A target density of states near the Fermi level among crystals of three elements

Among 11 crystals of three elements, we look for a density of states near the Fermi level of 0.55 states/eV per atom with a tolerance of 0.02 states/eV per atom. The density of states near the Fermi level of each candidate is calculated with RPBE in the unnamed plane-wave code, one at a time. From earlier calculations, the mean nearest-neighbour distance of every candidate is already known:

| candidate | structure | mean nearest-neighbour distance (Å) |
|---|---|---|
| HfMoN2 | P-6m2 | 2.214 |
| Al2CuMo2 | I4mm | 2.691 |
| Ni2CuIr3 | P3m1 | 2.609 |
| CuAg2Mo2 | I4mm | 2.711 |
| Ir4SiGe | P-6m2 | 2.544 |
| TiAlRh2 | P4/mmm | 2.666 |
| TiAlCo2 | P4/mmm | 2.550 |
| VCo2Si | Heusler | 2.474 |
| ZrMoN2 | P-6m2 | 2.209 |
| WSiO4 | Cmmm | 1.840 |
| Mg3GaN | Pm-3m | 2.352 |

Among crystals of three elements, a larger mean nearest-neighbour distance mostly goes with a higher density of states near the Fermi level, as earlier results show. We use this to choose among the candidates.

First, TiAlRh2 is calculated. The result is a density of states near the Fermi level of 0.85 states/eV per atom. The value exceeds the target, so a crystal with a smaller mean nearest-neighbour distance comes next. For Mg3GaN, with 2.352 Å, the result is 0.32 states/eV per atom. Linear estimate from the last two results: mean nearest-neighbour distance about 2.488 Å. The nearest remaining candidate, VCo2Si at 2.474 Å, gives 0.79 states/eV per atom. The search ends here without a match. From the results so far and the rule that guided the search, the wanted crystal should have a mean nearest-neighbour distance between 2.352 Å and 2.474 Å. None of the untried candidates falls in that range. The closest result was that of Mg3GaN, at 0.32 states/eV per atom.